The aim of this part of the work was to locate the share of S replaced by Te for which the mean nearest-neighbour distance of HfSn2SeS5 (single layer) equals 2.7912 Å within a tolerance of 0.0200 Å. The calculations were carried out with PBE in the unnamed code. Since runs are possible only at 0, 40, 60, 80 and 100 %, the answer is restricted to these values.

An initial calculation at 100 % yields 2.8604 Å.

With the first run at the edge of the range giving too high a value, the search could continue in one direction only, and the run at 80 % then gave 2.7507 Å. The search closed without success. Of the two adjacent settings 80 % and 100 %, whose results enclose the target of 2.7912 Å, 80 % comes nearer with 2.7507 Å, but still lies outside the tolerance, as does the other. Interpolating linearly between them gives about 87 % for the target.